Here is a search problem. Which of these 10 crystals with the fluorite structure has a lattice parameter a of 5.333 Å to within 0.080 Å? We answer it with the chgnet package at the CHGNet 0.3.0 level, one candidate after another.

For every candidate the mean atomic mass is already known. Here it is:

| candidate | mean atomic mass (u) |
|---|---|
| BaF2 | 58 |
| VH2 | 18 |
| HgF2 | 80 |
| AuSn2 | 145 |
| MgF2 | 21 |
| SrCl2 | 53 |
| CeO2 | 57 |
| CaF2 | 26 |
| SrF2 | 42 |
| CaBr2 | 67 |

For crystals with the fluorite structure, earlier results show the mean atomic mass and the lattice parameter a mostly rising together, so a higher mean atomic mass suggests a larger lattice parameter a. That guides our choice.

Our first calculation is for BaF2, and it gives a lattice parameter a of 6.271 Å.

That's above the target. Next is MgF2, whose mean atomic mass is lower at 21 u, and it gives 5.001 Å.

From the last two results, a straight line points to a mean atomic mass of about 31 u. Among those left, CaF2 is closest with 26 u. The calculation gives 5.515 Å.

At this point the exercise has a clear outcome. Following the rule, the wanted crystal should have a mean atomic mass from 21 u to 26 u, but no untried candidate lies in that interval. Of the crystals we did compute, CaF2 came nearest, with 5.515 Å. In all, the search took three runs.